The target was an electron affinity of 1.96 eV, within 0.10 eV, among 15 films with (10-10) faces. Each candidate was calculated separately with HSE06 in VASP. Before these calculations, all structures had been relaxed using PBE. The band gap of each candidate was known from earlier calculations and is listed in the table below.

```
candidate	crystal structure	film	band gap (eV)
Sc4Al3Ga2N9(10-10)	–	8 Å, Ga at the surface	0.909
MgO(10-10)	P6_3/mmc	9.1 Å	4.453
CdZnS2(10-10)	P6_3mc	10.4 Å	2.212
CuI(10-10)	wurtzite	14.9 Å	2.783
MgZnSe2(10-10)	P6_3mc	3.6 Å	3.526
Rb2SnF6(10-10)	P-3m1	10.7 Å	7.571
Lu2Sc4Al3N9(10-10)	–	8 Å, Lu at the surface	1.225
PbSnS2(10-10)	R-3m	7.3 Å	1.325
LaCuO2(10-10)	R-3m	6.7 Å	1.310
BN(10-10)	wurtzite	11.1 Å	5.220
SnPb2Te2Se(10-10)	P-3m1	15.7 Å	0.884
ScAl2N3(10-10)	P-3m1	9.1 Å	2.216
B6As2PN3(10-10)	P31m	13.4 Å	0.973
Li3Bi(10-10)	P6_3/mmc	8.3 Å	0.379
LiCl(10-10)	wurtzite	6.8 Å	7.097
```

Earlier results for films with (10-10) faces had shown that those with a larger band gap mostly had a smaller electron affinity. This guided the choice of candidates.

The search started with MgZnSe2(10-10), for which the result was 3.12 eV.

This was too high, so a crystal with a larger band gap came next: LiCl(10-10), with 7.097 eV. It gave 1.47 eV.

A linear estimate from the last two results placed the target near a band gap of 6.037 eV. The closest remaining candidate was BN(10-10), at 5.220 eV, which gave 2.06 eV.

This was the crystal that had been looked for, and the search ended.